The aim of this search is to identify, among 8 crystals that contain carbon, one whose band gap equals 3.90 eV to within 0.20 eV. Each candidate was calculated individually with the unnamed code at the HSE06 level. The candidates and their known mean atomic mass are as follows.

```
candidate,mean atomic mass (u)
SiC (zinc blende),20.0
Al4C3 (R-3m),20.6
Ca2C (antifluorite),30.7
MgC2 (rutile),16.1
KCSN (Pbcm),24.3
W2C (P-3m1),126.6
Be2C (antifluorite),10.0
LiC (Immm),9.5
```

Among crystals that contain carbon, a higher mean atomic mass has in earlier results mostly gone with a smaller band gap. The selection of candidates was guided accordingly. The first calculation, for Ca2C, yields a band gap of 0.83 eV. Being below the target, this result points to a lower mean atomic mass. LiC, with 9.5 u, was therefore calculated next and gives 4.75 eV. A straight line through the last two results puts the target at a mean atomic mass of about 14.1 u. Of the remaining candidates, MgC2 comes closest (16.1 u), and it gives 3.77 eV. This is the crystal sought, identified after three runs.